This experiment searches 11 sodium vacancies in crystals that contain oxygen for a defect formation energy of 4.6 eV, allowing 0.2 eV either way. Each candidate is calculated separately with PBEsol, using the unnamed plane-wave code.

For each candidate, the table lists the outward shift of the neighbours obtained in earlier calculations.

```
candidate    crystal structure                                      defect  mean outward shift of neighbours (Å)
Na2IrO3                   C2/m  Na vacancy (site 3 of 3), cell of 35 atoms                                 0.046
Na3LiAl4O8                  C2  Na vacancy (site 2 of 2), cell of 31 atoms                                 0.079
NaCoO2                    R-3m                Na vacancy, cell of 27 atoms                                 0.032
Na3InP2O8                 C2/m  Na vacancy (6-fold site), cell of 41 atoms                                 0.090
NaTiWO4                      –         Na vacancy, sheet, cell of 27 atoms                                 0.073
NaHO                    P2_1/m                Na vacancy, cell of 23 atoms                                −0.148
Na2MoO4                 spinel                Na vacancy, cell of 27 atoms                                 0.099
NaTiO2                     R3m                Na vacancy, cell of 27 atoms                                 0.061
Na2SO4                    Fddd                Na vacancy, cell of 41 atoms                                 0.178
Na7Al3O8                   P-1  Na vacancy (site 7 of 7), cell of 35 atoms                                 0.191
Na2H6SeSO10                 P1  Na vacancy (site 1 of 2), cell of 39 atoms                                 0.096
```

Among sodium vacancies in crystals that contain oxygen, a larger outward shift of the neighbours has mostly gone together with a higher defect formation energy in earlier results. The search uses this as a guide.

The first candidate is the Na vacancy in Na2H6SeSO10, with a defect formation energy of 5.8 eV. Because the last result exceeds the target, the Na vacancy in NaCoO2 is taken next for its smaller outward shift of the neighbours of 0.032 Å. Its result is 1.5 eV. Joining the last two results by a straight line gives an outward shift of the neighbours of roughly 0.078 Å for the target. The nearest candidate left is the Na vacancy in Na3LiAl4O8 (0.079 Å), and it gives 4.2 eV. Assuming a linear relation through the last two results, the target corresponds to an outward shift of the neighbours of about 0.086 Å. The remaining candidate closest to this is the Na vacancy in Na3InP2O8, with an outward shift of the neighbours of 0.090 Å, and it yields 4.7 eV. With this the search is complete. This crystal meets the target of 4.6 eV within the tolerance.